**Which of the crystals of three elements has the wanted band gap**

Calculations with LAK in VASP, one candidate at a time, should find which of 9 crystals of three elements has a band gap of 4.02 eV within 0.20 eV. Before these calculations, the crystal structures were relaxed with PBEsol. Each candidate comes with a known mean atomic mass, as listed below:

```
candidate,structure,mean atomic mass (u)
MgZnTe2,P-4m2,86.2
WMoN2,Pmm2,77.0
FeRu2Sn,Heusler,94.2
LiGaO2,Pna2_1,27.2
BaP2C,R-3m,52.8
NbSiC2,P6_3mc,36.3
YSc4N5,I4/mmm,33.9
WMo3O8,R-3,50.0
Si3GeO8,C2,23.7
```

The choice follows a trend from earlier results for crystals of three elements: those with a higher mean atomic mass mostly have a smaller band gap.

The search starts with WMo3O8, whose band gap comes out as 0.00 eV.

The value falls short, so the search moves to a lower mean atomic mass. Si3GeO8, at 23.7 u, returns 5.40 eV.

A linear estimate gives a mean atomic mass of about 30.4 u. LiGaO2 comes nearest among the remaining candidates, with 27.2 u, and its result is 4.15 eV.

With this result, the search has found the crystal it needs.